The search covers 10 crystals that contain caesium and seeks a formation energy of -1.90 eV/atom, within 0.07 eV/atom. Each step is one PBE+U calculation in VASP 6.6.1.

Earlier calculations give the volume per atom of each candidate:

```
candidate            volume per atom (Å³)
Cs2RbFe3F9 (R-3m)                    17.6
CsZrNiF7 (Cmcm)                      15.7
Cs4Ni2O5 (C2/c)                      22.8
Cs2BaV4O12 (P4/mmm)                  20.7
Cs2FeAs2O7 (Cc)                      22.2
Cs2GdAgCl6 (Fm-3m)                   32.4
Cs6Cr2O7 (P2_1/c)                    24.5
CsFeW2O8 (P-3c1)                     20.5
CsMnAlF6 (Imma)                      15.9
CsK2Fe2O4 (Cmcm)                     19.4
```

Guide: among crystals that contain caesium, earlier results link a larger volume per atom with a higher formation energy in most cases.

The first candidate is CsFeW2O8. Its formation energy comes out as -2.10 eV/atom. The result is below the target. A larger volume per atom is needed, so Cs2FeAs2O7 (22.2 Å³) comes next and gives -1.92 eV/atom. That is the crystal we were looking for, found after two runs.